# Screening films with (11-20) faces for a chosen surface energy

This part of the report searches 9 films with (11-20) faces for one with a surface energy of 1.01 J/m², within 0.06 J/m², and the surface energy of each candidate is calculated in turn with MACE-MPA-0 in MACE. The following table summarises the mean nearest-neighbour distance of each candidate as known from earlier calculations.

| candidate | crystal structure | film | mean nearest-neighbour distance (Å) |
|---|---|---|---|
| LaBiS3(11-20) | P3m1 | 4.6 Å | 2.6779 |
| Si5C3(11-20) | P3m1 | 6.3 Å | 1.8514 |
| NiCu(11-20) | R-3m | 7.4 Å | 2.4361 |
| SrAlSi(11-20) | P-6m2 | 10.6 Å | 2.7388 |
| TaSnS2(11-20) | P6_3/mmc | 6.6 Å | 2.5024 |
| WMo3N4(11-20) | P-6m2 | 5.7 Å | 2.0340 |
| Sr2Au2AsP(11-20) | P-6m2 | 6.6 Å | 2.7355 |
| InAlSb2(11-20) | P3m1 | 11.2 Å | 2.7178 |
| AlCo(11-20) | R-3m | 5.4 Å | 2.4020 |

For films with (11-20) faces, earlier results indicate that a larger mean nearest-neighbour distance usually goes together with a lower surface energy. This helped in deciding which candidate to try. The first candidate is InAlSb2(11-20), whose surface energy comes out as 0.40 J/m². The result is too low, which points to a smaller mean nearest-neighbour distance. The next candidate is therefore NiCu(11-20), with a mean nearest-neighbour distance of 2.4361 Å, and it gives 2.08 J/m². According to a straight line through the last two results, a mean nearest-neighbour distance of about 2.6155 Å should meet the target. The closest of the remaining crystals is LaBiS3(11-20), with 2.6779 Å, which gives 0.27 J/m². From a linear estimate based on the last two results, the target lies at a mean nearest-neighbour distance of about 2.5790 Å. I therefore chose TaSnS2(11-20), the nearest remaining candidate with 2.5024 Å, which gives 1.02 J/m². This meets the target of 1.01 J/m² within the tolerance, so the search ends with this crystal after four runs.